For 10 crystals of the NiAs type, MS2 calculations in VASP determine the volume per atom one crystal at a time until one matches 22.082 Å³ within 0.500 Å³. The mean atomic mass is available in advance for every candidate and appears in the table below.

```
candidate,mean atomic mass (u)
GaN,41.9
PdBi,157.7
NbS,62.5
BiSb,165.4
NiAs,66.8
NbC,52.5
ZrN,52.6
BP,20.9
NbP,61.9
VN,32.5
```

In earlier results, crystals of the NiAs type whose mean atomic mass is higher mostly show a volume per atom that is larger. The choice of candidates relies on this.

VN comes first and gives a volume per atom of 8.583 Å³. The result falls short of the target. We pick PdBi, with a higher mean atomic mass of 157.7 u, and obtain 22.088 Å³. This is the crystal the search looks for, so the search stops.